## Finding the pressure that gives AlGaIn2S6 (P-6m2) the wanted band gap

I want to find the pressure at which AlGaIn2S6 (P-6m2) has a band gap of 0.34 eV, to within 0.01 eV. The runs use PBEsol in the unnamed plane-wave code. The setup allows runs at 0, 0.5, 1, 1.5 and 2 GPa, with no settings in between or beyond these.

I start at 1 GPa, which gives 0.41 eV. The result lies above the target, and the direction is not yet known. A run at 2 GPa gives 0.47 eV.

Linearly, the last two runs point to about -0.17 GPa. The run at 0 GPa, as close as the settings allow, gives 0.34 eV. This meets the target of 0.34 eV within the tolerance, which ends the search.